## Which of the crystals of space group C2/m has the wanted minimum direct gap

The aim is to find, among 10 crystals of space group C2/m, one with a minimum direct gap of 1.82 eV, within a tolerance of 0.08 eV. The calculations use LDA in SIESTA 5.4.2 and are done one candidate at a time. The crystal structures were relaxed beforehand with a different method, PBEsol.

Each candidate's mean atomic mass is known in advance and appears in the table below.

\begin{tabular}{lr}
\hline
candidate & mean atomic mass (u) \\
\hline
Rb2GeSe3 & 80.1 \\
In2Ge2O7 & 44.3 \\
Li2ScBiS4 & 49.5 \\
Zr3Ti2O10 & 35.3 \\
Ga2O3 & 37.5 \\
Al2Ga2SiO8 & 26.9 \\
CaH2CClO3 & 17.2 \\
Rb2CaHfSe4 & 88.2 \\
Zn2As2O7 & 35.7 \\
TaNO & 70.3 \\
\hline
\end{tabular}

The choice is guided by what earlier results show for crystals of space group C2/m: where the mean atomic mass is higher, the minimum direct gap is mostly smaller.

Starting with Zr3Ti2O10, we obtain 2.47 eV. Since the result exceeds the target, the next choice is Li2ScBiS4, whose mean atomic mass of 49.5 u is higher. It yields 1.72 eV. Drawing a straight line through the last two results, we expect the target near a mean atomic mass of 47.6 u. In2Ge2O7, with 44.3 u, is the nearest remaining candidate and gives 1.84 eV. That matches the target of 1.82 eV, so this crystal is the one sought.